### Search over share of P replaced by As for a target mean nearest-neighbour distance in Al3InP4 (I-42m)

At what share of P replaced by As does the mean nearest-neighbour distance of Al3InP4 (I-42m) come to 2.403 Å, within 0.001 Å? To answer this, we carried out GFN1-xTB calculations with tblite. Runs could be performed only at 0, 25, 50 and 75 %.

Starting at 75 %, we obtain 2.388 Å. Because the first run was made at an extreme setting and its value came out too low, the search can move in one direction only. With 25 %, the result is 2.402 Å. With this, the target of 2.403 Å is met within the tolerance, and the search is finished after two runs.